**Finding the biaxial strain in the (11-20) plane that gives RhRu (R-3m) a chosen volume per atom**

At which biaxial strain in the (11-20) plane does the volume per atom of RhRu (R-3m) reach 13.587 Å³, within 0.020 Å³? We answer this with PBE calculations in CP2K. Our calculations admit no settings other than -2.25, -1.5, -0.75 and 0 %.

We begin at 0 % and obtain 14.024 Å³. The value so far is too high. Since stretching a crystal usually gives it more volume, the next run moves to -0.75 %, which gives 13.872 Å³. A straight line through the last two runs reaches the target at about -2.16 %. The nearest available setting is -2.25 %, and it gives 13.588 Å³. Here the result reaches the target of 13.587 Å³ within the tolerance, and the search ends.